**Setting the basal-plane lattice thermal conductivity at 300 K of MgZnSeS (P3m1) by way of the pressure**

The question is at what pressure the basal-plane lattice thermal conductivity at 300 K of MgZnSeS (P3m1) equals 9.77 W/(m K), give or take 0.20 W/(m K). Each run is a PBEsol calculation in VASP. The choice is limited to 0, 1.5, 3 and 6 GPa. Settings in between can't be run.

The first run, at 0 GPa, gives 11.10 W/(m K).

Too high on the first run, at the edge of the range. Only one direction is left to search. With 1.5 GPa, the result is 10.90 W/(m K).

The direction is right but the step was too short. Going further, to 6 GPa, gives 6.67 W/(m K).

Drawing a straight line through the last two results gives roughly 2.7 GPa. The nearest setting we can use is 3 GPa, and it gives 9.77 W/(m K).

That is within the tolerance, so the search stops here.